Among 9 crystals that contain indium, the search looks for an effective hole mass of 1.0 mₑ, within 0.1 mₑ. Each candidate receives its own calculation with PBE+D3 in SIESTA. The calculations use crystal structures relaxed beforehand with another method, PBE.

Earlier calculations give the minimum direct gap of each candidate, as the following table lists.

```
candidate   structure  minimum direct gap (eV)
InB2P3             R3                    0.757
AlGaIn2Se6         Cm                    0.856
Ga3In4P7          R3m                    0.615
AlInCdO4          R3m                    1.037
AlGaIn2S6          Cm                    1.331
AlGaInAs3          Cm                    0.439
Cs2InCuBr6     I4/mmm                    1.027
AlGaIn2O6          R3                    1.929
Al3InO6            R3                    3.594
```

Earlier results for crystals that contain indium show that those with a larger minimum direct gap mostly have a larger effective hole mass. This guides the choice of candidates.

InB2P3 comes first and gives 0.3 mₑ. The result falls short of the target. The search moves to a larger minimum direct gap and takes AlGaIn2S6 (1.331 eV), which gives 1.2 mₑ. A straight line through the last two results puts the target at a minimum direct gap of about 1.203 eV. Among the remaining candidates, AlInCdO4 comes nearest (1.037 eV) and gives 3.0 mₑ. Against the rule of thumb, AlInCdO4 lands further from the target. The minimum direct gap is not all that counts. Since the value lies above the target, the search picks AlGaIn2Se6, whose minimum direct gap of 0.856 eV is smaller. It gives 0.9 mₑ. The search ends here, after four runs, with this crystal as the answer.